**Search over the biaxial strain in the (0001) plane for a target c-axis phonon-limited resistivity at 300 K in Al3Cu2 (P-3m1)**

At which biaxial strain in the (0001) plane does Al3Cu2 (P-3m1) attain a c-axis phonon-limited resistivity at 300 K of 9.8 μΩ cm (tolerance 0.2 μΩ cm)? This is addressed with PBEsol calculations performed in the unnamed code. Calculations are available only at the following settings: -2, -1, 0, +1 and +2 %.

The first setting, -2 %, yields 7.9 μΩ cm.

An extreme setting was tried first. Its result was too low, which leaves only the settings on one side of it. Of these, 0 % is run next and gives 8.6 μΩ cm.

The step went the right way but fell short. A run further on, at +2 %, yields 11.8 μΩ cm.

A linear fit to the two most recent results places the target near +0.8 %. At +1 %, the nearest setting available, the result is 9.9 μΩ cm.

As this is within tolerance of the target value, no further runs are needed.